This section looks among 11 crystals of space group P6_222 for one whose transverse speed of sound lies within 0.1 km/s of 1.7 km/s. Each candidate was calculated in turn with PET-OMAD-S in UPET 0.3.1.

I list below the mean nearest-neighbour distance of the candidates, as known from earlier calculations.

```
candidate	mean nearest-neighbour distance (Å)
MoSn2	2.87
VSi2	2.47
WPb2	2.97
WSi2	2.56
MoSi2	2.55
NbGe2	2.66
TaSi2	2.57
MoPb2	2.94
WSn2	2.89
SrPt2Si	2.55
CrSi2	2.45
```

In earlier results for crystals of space group P6_222, those with a larger mean nearest-neighbour distance mostly had a lower transverse speed of sound. I relied on this when choosing the next candidate.

I began with CrSi2, which gave 5.2 km/s. As the result was above the target, the next candidate needed a larger mean nearest-neighbour distance. WPb2, with 2.97 Å, gave 1.6 km/s. This crystal is the one that was sought, and the search ended after two runs.